Search for a target surface energy among films that contain gallium

This section identifies which of 10 films that contain gallium has a surface energy of 0.58 J/m², within 0.02 J/m². The surface energy is calculated for one candidate at a time with PET-MAD-S 1.6+D3(BJ) in UPET 0.3.1.

From earlier calculations, the candidates have the following values of mean nearest-neighbour distance.

```
candidate         crystal structure    film  mean nearest-neighbour distance (Å)
GaIn3N4(11-20)                  R3m   3.4 Å                                1.960
ZnGaPS(11-20)                   R3m   5.7 Å                                2.293
GaIn4As5(100)                  Imm2   8.6 Å                                2.547
AlGa4As5(11-20)                 R3m   6.0 Å                                2.431
Al2Ga3InSb6(010)                 Cm  13.1 Å                                2.656
Al2GaAs2P(010)                   Cm   8.0 Å                                2.368
GaInSb2(11-20)                 P3m1   6.8 Å                                2.678
Al3GaSb4(11-20)                 R3m   8.8 Å                                2.644
Ga2S3(11-20)                   R-3c   9.3 Å                                2.275
Ga3SbAsP(11-20)                P3m1   6.2 Å                                2.419
```

Among films that contain gallium, a larger mean nearest-neighbour distance has in earlier results mostly gone together with a lower surface energy, and the selection follows this relation.

The initial calculation, for Ga3SbAsP(11-20), yields 0.79 J/m². The value lies above the target. The search therefore moves to Al3GaSb4(11-20), with a larger mean nearest-neighbour distance of 2.644 Å, and obtains 0.76 J/m². This is too high, so a crystal with a larger mean nearest-neighbour distance is taken next: GaInSb2(11-20), whose mean nearest-neighbour distance is 2.678 Å. It gives 0.57 J/m². With its result inside the tolerance, this crystal is the one sought, and no further candidates are examined.